Among 12 films with (11-20) faces, the aim was to find one whose surface energy is 0.56 J/m², give or take 0.08 J/m². Each candidate was calculated in turn with LDA, using the unnamed code. Earlier calculations already give us the mean nearest-neighbour distance for every candidate, listed here:

```
candidate         crystal structure    film  mean nearest-neighbour distance (Å)
MoSiC2(11-20)                P6_3mc   4.6 Å                               1.8483
Ga5AsP2N2(11-20)                R3m   7.2 Å                               2.0668
TaPbS2(11-20)              P6_3/mmc   8.2 Å                               2.5035
TaNbC2(11-20)                 P-6m2  11.0 Å                               2.0749
LiNbO2(11-20)              P6_3/mmc   5.7 Å                               1.9444
Al2GaP3(11-20)                 P3m1   9.6 Å                               2.3225
Al4C3(11-20)                   R-3m   8.3 Å                               1.9428
GaAlP2(11-20)                  P3m1   9.6 Å                               2.3133
NaNbO3(11-20)                   R3c  10.8 Å                               1.9501
MgSnTeS(11-20)                  R3m   6.1 Å                               2.6094
GaInSbAs(11-20)                 R3m   6.4 Å                               2.5438
InGaZnO4(11-20)                 R3m   8.2 Å                               1.9211
```

For films with (11-20) faces, previous results suggest that where the mean nearest-neighbour distance is larger, the surface energy is mostly lower. I let that guide the search.

The search began with LiNbO2(11-20), giving 2.64 J/m². With the result too high, I turned to MgSnTeS(11-20), which has a larger mean nearest-neighbour distance (2.6094 Å), and obtained 0.46 J/m². Fitting a straight line to the last two results gives a mean nearest-neighbour distance of 2.5789 Å or so for the target. Among the rest, GaInSbAs(11-20) is closest at 2.5438 Å, and its value came to 0.53 J/m². This crystal fits the target, so no further candidates needed checking.